Finding the strain along [1-100] under uniaxial stress that gives CaMgSi2Ge2 (R3m) a chosen mean nearest-neighbour distance

Using PBEsol in the unnamed plane-wave code, we look for the strain along [1-100] under uniaxial stress that brings the mean nearest-neighbour distance of CaMgSi2Ge2 (R3m) to 2.5766 Å, within 0.0020 Å. Keep in mind that the settings are fixed in advance. Only -4.5, -3, -1.5 and 0 % can be used.

As a starting point, we take -4.5 %. The result is 2.5701 Å. To correct a value that is too low, we use the fact that stretching a crystal usually moves its atoms apart. This leads to -1.5 %, and the run gives 2.5900 Å. Following a straight line through the last two points, the target should lie near -3.5 %. So the next run is at -3 %, the closest setting, and gives 2.5807 Å. Here the search stops without success. The results for the neighbouring settings -4.5 % and -3 % fall on opposite sides of 2.5766 Å, and both miss the tolerance. The closer one is -3 %, at 2.5807 Å. A straight-line estimate between them gives about -3.6 %.